Screening lithium vacancies for a set defect formation energy

The task: find, among 15 lithium vacancies, a crystal whose defect formation energy comes within 0.200 eV of 4.895 eV. VASP computes one candidate after the other with r2SCAN. Each candidate's outward shift of the neighbours comes from earlier calculations and appears in the table below.

```
candidate  crystal structure                                                defect  mean outward shift of neighbours (Å)
Ba3LiN              P6_3/mmc                          Li vacancy, cell of 29 atoms                                 0.010
LiPd7                  Fm-3m                          Li vacancy, cell of 31 atoms                                -0.022
LiInAg2              Heusler                          Li vacancy, cell of 31 atoms                                -0.045
LiIO3                   P6_3                          Li vacancy, cell of 29 atoms                                 0.150
LiGaSiO4                C2/m                          Li vacancy, cell of 27 atoms                                 0.055
Li6VCl8                Fm-3m                          Li vacancy, cell of 29 atoms                                 0.064
LiMg2Pt              Heusler                          Li vacancy, cell of 31 atoms                                -0.101
LiBr                wurtzite                          Li vacancy, cell of 35 atoms                                 0.024
LiHg3               P6_3/mmc                          Li vacancy, cell of 23 atoms                                -0.029
Li2InAg                F-43m  Li vacancy (next to 4 In and 4 Li), cell of 31 atoms                                -0.122
LiC                     Immm                          Li vacancy, cell of 31 atoms                                 0.061
LiInTe2                I-42d                          Li vacancy, cell of 31 atoms                                -0.141
LiMgSb          half-Heusler                          Li vacancy, cell of 23 atoms                                -0.225
Li2Ga                   Cmcm            Li vacancy (8-fold site), cell of 35 atoms                                -0.274
LiZn3               P6_3/mmc                          Li vacancy, cell of 23 atoms                                -0.043
```

Earlier data on lithium vacancies suggest that the outward shift of the neighbours and the defect formation energy rise together: a larger outward shift of the neighbours mostly comes with a higher defect formation energy. The choice of candidates follows this.

The search starts with the Li vacancy in LiMgSb. Its defect formation energy is 0.458 eV. Too low. We turn to the Li vacancy in LiBr, whose outward shift of the neighbours is larger at 0.024 Å, and obtain 4.889 eV. This is the crystal the search is after, found after two runs.